We run UPET 0.3.1 with PET-OMAD-S at several values of the biaxial strain in the (001) plane until the density of WSiGe (Pm) lies within 0.030 g/cm³ of 11.304 g/cm³. Runs are possible only at -2, -1, 0, +1 and +2 %, and the search therefore stays within this set.

The first run, at 0 %, gives 11.137 g/cm³. So far the value is too low. We know that stretching a crystal usually lowers its density. The next run therefore uses −2 % and returns 11.488 g/cm³. The last two runs define a line that meets the target at roughly −1.0 %. We take the nearest setting, −1 %, and get 11.313 g/cm³. The value falls within the tolerance. We stop the search.